Which of 13 films that contain aluminium has an ionisation energy of 5.589 eV, within 0.080 eV? Each candidate is calculated in turn. The calculations use LDA in SIESTA. Before these calculations, the structures had been relaxed with PBEsol.

Each candidate already has a calculated band gap. The values are as follows.

```json
[
  {"candidate": "CaAlAs(11-20)", "crystal structure": "P3m1", "film": "9.9 Å", "band gap (eV)": 0.3},
  {"candidate": "GaAlP2(11-20)", "crystal structure": "P3m1", "film": "11.5 Å", "band gap (eV)": 1.4},
  {"candidate": "AlInTeC(11-20)", "crystal structure": "R3m", "film": "7.7 Å", "band gap (eV)": 1.0},
  {"candidate": "AlGaAsN(11-20)", "crystal structure": "P3m1", "film": "5.3 Å", "band gap (eV)": 0.8},
  {"candidate": "AlGaInSb3(010)", "crystal structure": "Imm2", "film": "8.9 Å", "band gap (eV)": 0.6},
  {"candidate": "AlGaInN3(010)", "crystal structure": "Cm", "film": "4.9 Å", "band gap (eV)": 0.8},
  {"candidate": "Al2InAsN2(11-20)", "crystal structure": "P3m1", "film": "3.5 Å", "band gap (eV)": 1.8},
  {"candidate": "Al2Ga2GeO8(001)", "crystal structure": "C2/m", "film": "22.9 Å", "band gap (eV)": 1.4},
  {"candidate": "InAlN2(100)", "crystal structure": "Pna2_1", "film": "14.3 Å", "band gap (eV)": 1.1},
  {"candidate": "AlGa2As3(010)", "crystal structure": "Imm2", "film": "18.1 Å", "band gap (eV)": 0.9},
  {"candidate": "Al4GaSb2As3(11-20)", "crystal structure": "R3m", "film": "8.3 Å", "band gap (eV)": 0.8},
  {"candidate": "YAlO3(11-20)", "crystal structure": "R-3c", "film": "5.3 Å", "band gap (eV)": 4.1},
  {"candidate": "AlGaHgO4(11-20)", "crystal structure": "R3m", "film": "6.3 Å", "band gap (eV)": 1.6}
]
```

Earlier results for films that contain aluminium show a trend. Those with a larger band gap mostly have a higher ionisation energy. This guides the choice. The rule applies only to films that contain aluminium.

The opening candidate is CaAlAs(11-20), with a result of 3.637 eV. The value falls short. A larger band gap should help. Al2InAsN2(11-20) has 1.8 eV and gives 5.708 eV. The last two results suggest, on a straight line, a band gap of about 1.7 eV. The nearest candidate still open is AlGaHgO4(11-20) (1.6 eV). Its result is 6.659 eV. For AlGaHgO4(11-20), the value went the wrong way. The rule of thumb failed here. The band gap alone does not decide. The search continues. To bring the result down, a crystal with a smaller band gap is chosen, namely AlGaInSb3(010) at 0.6 eV, and it yields 4.702 eV. A linear estimate from the last two results points to a band gap near 1.1 eV. The closest candidate left is InAlN2(100), with 1.1 eV. Its result is 5.543 eV. It matches the target of 5.589 eV. The search stops after five runs.